**A target maximum zone-centre phonon frequency without LO shift among crystals of three elements**

The question is which of 14 crystals of three elements has a maximum zone-centre phonon frequency without LO shift of 708 cm⁻¹ to within 20 cm⁻¹. The maximum zone-centre phonon frequency without LO shift is obtained candidate by candidate from SevenNet-l3i5+D3(BJ) calculations in SevenNet. We begin from the mean nearest-neighbour distances obtained in earlier calculations, shown for each candidate in the table that follows.

\begin{tabular}{lrr}
\hline
candidate & structure & mean nearest-neighbour distance (Å) \\
\hline
HfRhBi & half-Heusler & 2.7563 \\
Mg3ZnF8 & Pmmm & 1.9980 \\
ZrHf2S6 & C2/m & 2.5397 \\
Cu5Cl4F & I4/mmm & 2.2821 \\
LuScO3 & R3m & 2.0854 \\
MgTiO3 & C2/m & 1.8988 \\
TiSiO4 & Cmmm & 1.8256 \\
GaIn4Sb5 & I-4 & 2.7415 \\
ZrZnO3 & R3c & 2.0209 \\
LaScO3 & P3m1 & 2.1898 \\
Ga3InS4 & P3m1 & 2.3904 \\
LuAl3O6 & R-3 & 1.9071 \\
Mg4ZnO5 & R-3m & 2.1041 \\
Zr3HfO8 & I-42m & 2.0761 \\
\hline
\end{tabular}

Earlier results for crystals of three elements show that those with a larger mean nearest-neighbour distance mostly have a lower maximum zone-centre phonon frequency without LO shift, and we use this to guide the choice of the next candidate.

The search starts with Zr3HfO8, for which the result is 686 cm⁻¹.

As this falls short, the next choice is ZrZnO3, whose mean nearest-neighbour distance of 2.0209 Å is smaller, and its result is 721 cm⁻¹.

We have therefore found the crystal in question and can stop here.